### Pressure and the entropy at 298 K of NbAs (I4_1md)

The aim was to find the pressure that brings the entropy at 298 K of NbAs (I4_1md) to 27.5 J/(K·mol of atoms), within 0.1 J/(K·mol of atoms). I calculated it with PET-OMAD-S in UPET. The answer has to come from runs at 0, 2.5, 5 and 10 GPa, as I cannot run at any other setting.

The first run, at 0 GPa, gives 28.6 J/(K·mol of atoms). The first run was at an extreme setting and gave a value that was too high. Only settings on one side of it remain, so I continued with 5 GPa, which gives 27.5 J/(K·mol of atoms). With this result the search is finished, after two runs in total.